Finding a chosen effective hole mass among crystals that contain boron

Question: which of 15 crystals that contain boron has an effective hole mass of 0.96 mₑ, within 0.07 mₑ? The effective hole mass is calculated for one candidate at a time, with r2SCAN in VASP 6.6.1. Geometries come from an earlier relaxation with PBEsol. The table below gives the band gap of the candidates as found in earlier calculations.

| candidate | structure | band gap (eV) |
|---|---|---|
| Sc2InBN4 | Cm | 1.19 |
| AlInBN3 | P3m1 | 1.29 |
| InB3N4 | P-43m | 3.88 |
| AlGa2BN4 | Cm | 3.24 |
| AlB3P2N2 | P3m1 | 1.18 |
| ScBN2 | P3m1 | 2.36 |
| Al2GaBN4 | Pm | 4.21 |
| BAs | zinc blende | 1.37 |
| LaB2ClO4 | P-1 | 5.29 |
| InBSbP | P3m1 | 0.43 |
| SnPbB2O6 | R-3 | 3.94 |
| Y2Al3BN6 | Cm | 2.48 |
| B3Sb2As | Imm2 | 0.82 |
| GaBP2 | P-4m2 | 0.58 |
| InB2N3 | P3m1 | 0.71 |

Guide for the choice: in earlier results for crystals that contain boron, band gap and effective hole mass mostly rise together.

First candidate: AlGa2BN4, with an effective hole mass of 0.72 mₑ. The result is below target. Next comes InB3N4, whose band gap is larger at 3.88 eV, and it gives 0.94 mₑ. That matches. Search done after two runs.